Problem: which of 10 crystals that contain iron has a volume per atom of 13.2 Å³, within 0.1 Å³? We calculate the volume per atom one candidate at a time, with MS2 in VASP 6.6.1. The table below gives the known mean atomic mass of every candidate.

| candidate | structure | mean atomic mass (u) |
|---|---|---|
| FeMo2 | CdI2 type | 82.58 |
| FeSi | P2_13 | 41.97 |
| BaFe2As2 | I4/mmm | 79.77 |
| Fe5Co3NiPt | P4mm | 70.98 |
| FePd | P4/mmm | 81.13 |
| V6FeAu | Pm-3 | 69.81 |
| V6FeNi | Pm-3 | 52.52 |
| BaFeO3 | cubic perovskite | 48.23 |
| FePd | CsCl type | 81.13 |
| FePd | R-3m | 81.13 |

Earlier results for crystals that contain iron show a trend. Those with a higher mean atomic mass mostly have a larger volume per atom. We use this to guide the choice.

The search begins with BaFe2As2, which gives 19.0 Å³. The result exceeds the target. The next candidate should have a lower mean atomic mass. We take FeSi, whose mean atomic mass is 41.97 u, and obtain 10.7 Å³. We draw a straight line through the last two results. It reaches the target near a mean atomic mass of 53.36 u. The closest candidate left is V6FeNi (52.52 u), which gives 12.3 Å³. Too low. Next comes V6FeAu, with a higher mean atomic mass of 69.81 u. It yields 13.1 Å³. This lies within the tolerance. The search therefore stops at this crystal.